Using PBE in GPAW, I searched for the pressure at which the calculated volume per atom of AlGa3Sb4 (P3m1) equals 28.8 Å³ to within 0.1 Å³. Calculations can be carried out only at the following settings: 0, 2, 4 and 6 GPa.

I began at 0 GPa and obtained 30.0 Å³.

Given that pressure lowers the volume per atom, and that the value so far was too high, the appropriate next setting was 4 GPa. At this setting I found 27.9 Å³.

The last two runs, joined by a straight line, point to about 2.3 GPa. At 2 GPa, the closest available setting, I obtained 28.8 Å³.

The result agrees with the target within the tolerance, and the search was complete after three runs.